CuAuSn2 (P-3m1): choice of share of Au replaced by Hg for a target lattice parameter c

This entry looks for the share of Au replaced by Hg at which CuAuSn2 (P-3m1) has a lattice parameter c of 5.278 Å, within 0.002 Å. The runs use PET-MAD-S 1.6 in UPET. Calculations can be run at 0, 11.11, 16.67 and 25 % and at no other settings.

The first run, at 0 %, gives 5.265 Å. An extreme setting was tried first. The value it gave was too low. Only one direction is left open. With 11.11 %, the value is 5.279 Å. That is within the allowed distance from 5.278 Å. The search is complete.